### A search among cadmium-doped crystals for a prescribed substitution energy

Which of 10 cadmium-doped crystals has a substitution energy of 0.8 eV (tolerance 0.1 eV)? Candidates are evaluated sequentially with PET-OMAD-S in UPET 0.3.1. For each candidate, the distance to the site's neighbours is available from earlier calculations and is given in the table below.

| candidate | crystal structure | defect | mean distance to neighbours (Å) |
|---|---|---|---|
| In4CuAg | I422 | Cd-doped, cell of 24 atoms | 2.90 |
| PdBi | NiAs type | Cd-doped, cell of 32 atoms | 2.81 |
| ZnGeO3 | R3c | Cd-doped, cell of 40 atoms | 2.11 |
| Al4CuPt | R-3m | Cd-doped, cell of 24 atoms | 2.63 |
| Al3NiCu | P3m1 | Cd-doped, cell of 30 atoms | 2.72 |
| AlCo2Si2 | P-3m1 | Cd-doped, cell of 45 atoms | 2.47 |
| Ga2InN3 | P3m1 | Cd-doped, cell of 36 atoms | 2.18 |
| MgAl2Cu | Cmcm | Cd-doped, cell of 32 atoms | 2.88 |
| GaB2As3 | P3m1 | Cd-doped, cell of 48 atoms | 2.47 |
| In5BN6 | P31m | Cd-doped, cell of 36 atoms | 2.31 |

Among cadmium-doped crystals, previous calculations indicate that those with a larger distance to the site's neighbours mostly have a lower substitution energy, which is used to select the next candidate.

The first candidate, Cd-doped Ga2InN3, gives a substitution energy of 1.7 eV. Since the result is too high, the next candidate has a larger distance to the site's neighbours. Cd-doped Al4CuPt, with 2.63 Å, gives 1.2 eV. The next candidate, Cd-doped PdBi, has a larger distance to the site's neighbours of 2.81 Å, chosen because the last result was too high. Its result is 0.3 eV. The last two points, taken as linear, give a distance to the site's neighbours of about 2.71 Å for the target. The nearest remaining candidate, Cd-doped Al3NiCu with 2.72 Å, gives 0.8 eV. As this result lies within tolerance of the target value, this crystal is the one sought.